Pressure as a handle on the minimum direct gap of MgTe (wurtzite)

For MgTe (wurtzite), the task is to tune the pressure until the minimum direct gap is 2.790 eV to within 0.020 eV. The calculations were done with PBEsol in VASP 6.6.1. The calculations can only be done at 0, 1, 2, 3 and 4 GPa. Any answer has to come from that set.

The first run, at 0 GPa, gives 2.386 eV. Since the first run used an extreme setting and its value was too low, the search can only move one way from there. The next run, with 2 GPa, gave 2.609 eV. From the last two runs, a linear estimate gives about 3.6 GPa. The next run is at 4 GPa, the closest setting available, and it gives 2.801 eV. This one is inside the tolerance, which ends the search.